The question here is at which biaxial strain in the (001) plane the minimum direct gap of LiAg3O2 (Ibam) reaches 0.762 eV, within 0.004 eV. We answer it with PBEsol calculations in VASP. Calculations are possible at 0, +0.75, +1.5 and +2.25 %, and at no other settings.

Our first setting is 0 %, which gives 0.820 eV.

With the first run at the end of the range already too high, every remaining candidate lies on one side. The workflow picks +1.5 % and obtains 0.760 eV. The result falls within the tolerance, which completes the search.